**Finding the pressure that gives WMoTe4 (P-6m2) a chosen change in volume per atom**

At what pressure does the change in volume per atom of WMoTe4 (P-6m2) reach -3.54 %, to within 0.30 %? We answer this with rev-vdW-DF2 calculations in VASP 6.6.1. Calculations are available only at 1.5, 3, 4.5 and 6 GPa, so the answer has to be one of these settings.

The search opens with a run at 3 GPa, which gives -6.04 %. The result lies below the target, and the direction is not yet known, so we add a run at 1.5 GPa. It gives -3.48 %. That is close enough to -3.54 %, and the search stops after two runs.